Task: which of 11 crystals that contain tellurium has a bulk modulus of 58.79 GPa, within 1.00 GPa? We calculate the bulk modulus with PET-OMAD-S in UPET, one candidate at a time.

Earlier calculations give the volume per atom of each candidate. The table lists them.

| candidate | structure | volume per atom (Å³) |
|---|---|---|
| Zn2TeS | P-4m2 | 23.371 |
| MgHg3Te2S2 | P3m1 | 29.029 |
| NbGaTe2 | P-3m1 | 24.229 |
| MgTe | wurtzite | 33.337 |
| Mg7Te6Se | R-3m | 24.904 |
| Cd4TeSeS2 | Cmmm | 22.291 |
| AuPd2Te6 | P-31m | 24.291 |
| Mg6TeSe2S3 | Cm | 25.297 |
| Zn3Te2Se | P3m1 | 26.110 |
| CuBTe2 | I-42d | 21.303 |
| Zn4Cd4TeSe3S4 | Pm | 24.110 |

We use a trend from earlier results. In crystals that contain tellurium, a larger volume per atom usually comes with a lower bulk modulus.

First we calculate CuBTe2. Its bulk modulus is 78.06 GPa.

Too high. We move to a larger volume per atom and choose Zn3Te2Se, whose volume per atom is 26.110 Å³. The result is 52.92 GPa.

We draw a straight line through the last two results. It points to a volume per atom of about 24.988 Å³. The closest remaining crystal is Mg7Te6Se (24.904 Å³). Its result is 49.86 GPa.

For Mg7Te6Se, the value went the wrong way. The rule of thumb does not hold here. The volume per atom is not the only factor. The search goes on. Since the result is below the target, I picked a crystal with a smaller volume per atom: Cd4TeSeS2, at 22.291 Å³. It gives 67.18 GPa.

A straight line through the last two results puts the target at a volume per atom of about 23.557 Å³. Of the crystals left, Zn2TeS comes nearest, with 23.371 Å³. It gives 59.71 GPa.

So this crystal is the one we wanted. We stop.